The question was which of 8 crystals with the zinc-blende structure came to an elastic constant C11 of 92.12 GPa, within 1.00 GPa. Candidates were calculated one after the other with Stillinger-Weber in LAMMPS 22 Jul 2025.

Known from previous calculations, the mean nearest-neighbour distance of the candidates was as follows.

| candidate | mean nearest-neighbour distance (Å) |
|---|---|
| ZnS | 2.3409 |
| ZnTe | 2.6418 |
| ZnSe | 2.4547 |
| HgS | 2.5366 |
| HgSe | 2.6344 |
| CdS | 2.5266 |
| CdSe | 2.6197 |
| HgTe | 2.7973 |

The next candidate was chosen using earlier results for crystals with the zinc-blende structure, in which a larger mean nearest-neighbour distance mostly came with a lower elastic constant C11.

A first calculation on CdSe gave an elastic constant C11 of 87.50 GPa. Below target, so the search went to CdS, whose mean nearest-neighbour distance of 2.5266 Å is smaller. Result: 108.04 GPa. Too high, so a crystal with a larger mean nearest-neighbour distance was taken next: HgS (mean nearest-neighbour distance 2.5366 Å). It gave 92.76 GPa. The value fell within the tolerance, so the search ended with this crystal.